At which share of Ni replaced by Ru does the bulk modulus of Ni4SiGe (Pmn2_1) reach 289.23 GPa, within 5.00 GPa? Calculations with MACE-MPA-0 in MACE 0.3.16 answer this. Only the settings 25, 62.5, 75 and 100 % are available for runs.

The first run, at 62.5 %, gives 210.23 GPa. This is too low, and one run does not show which way to go, so a second run is made at 75 %. It gives 236.57 GPa.

The linear estimate from the last two runs is about 100 %. The next run uses the nearest available setting, 100 %, and gives 290.20 GPa. With this result inside the tolerance, the search for 289.23 GPa is complete.